Target: a volume per atom of 15.8 Å³, within 0.3 Å³, among 9 crystals of space group Immm. Candidates are calculated sequentially with LAK in VASP 6.6.1.

Below, the candidates are listed together with their mean atomic mass, which is known beforehand.

| candidate | mean atomic mass (u) |
|---|---|
| TiMo3 | 84 |
| ScIn2N3 | 53 |
| VMo3 | 85 |
| Si2GeSnO8 | 31 |
| ScGa2N3 | 38 |
| HfSiGe2O8 | 40 |
| WMo3 | 118 |
| ScAl2N3 | 23 |
| HfSi2GeO8 | 36 |

The choice of candidate is guided by earlier results for crystals of space group Immm: in these, the mean atomic mass and volume per atom mostly rise together, so a higher mean atomic mass points to a larger volume per atom. The search starts with Si2GeSnO8. Its volume per atom comes out at 9.3 Å³. Since the value is too low, VMo3 is tried next because of its higher mean atomic mass of 85 u. Its result is 15.7 Å³. This is the crystal the search was looking for, so it ends here.